Which of 12 crystals that contain copper has a Young's modulus of 183.0 GPa, within 3.0 GPa? We answer this by calculating the Young's modulus with EAM in LAMMPS, one candidate after the other.

We start from the volume per atom of the candidates, taken from earlier calculations and collected in the table below.

| candidate | structure | volume per atom (Å³) |
|---|---|---|
| Ti3Cu7Mo3 | R3m | 14.088 |
| Co2Ni2CuPd3 | Pmm2 | 12.739 |
| Fe8Ni3Cu | P-3m1 | 11.529 |
| Co5CuAg2 | P3m1 | 12.922 |
| Cu5Pt | C2/m | 11.774 |
| NiCu6 | C2/m | 11.753 |
| Co2NiCu3 | P-3m1 | 11.439 |
| CoNi2Cu | R3m | 11.165 |
| TiCu4Pt | F-43m | 12.752 |
| TiTaCu | P4/nmm | 16.159 |
| Co2Ni3Cu2 | R3m | 11.227 |
| Co2NiCu | I4/mmm | 11.228 |

In earlier results for crystals that contain copper, the Young's modulus has mostly been lower where the volume per atom is larger, so the volume per atom serves as a guide for picking candidates.

We start with TiCu4Pt, which gives 176.1 GPa. The target lies above this result, so the search continues with Co2Ni2CuPd3, which has a smaller volume per atom of 12.739 Å³. It yields 134.3 GPa. The result for Co2Ni2CuPd3 does not follow the rule of thumb and moves away from the target. We keep in mind that the volume per atom is not the only factor and go on. Since the value is too low, we pick Co2Ni3Cu2, whose volume per atom is smaller at 11.227 Å³. The calculation gives 183.8 GPa. That settles it after three runs: this crystal is the one we were looking for.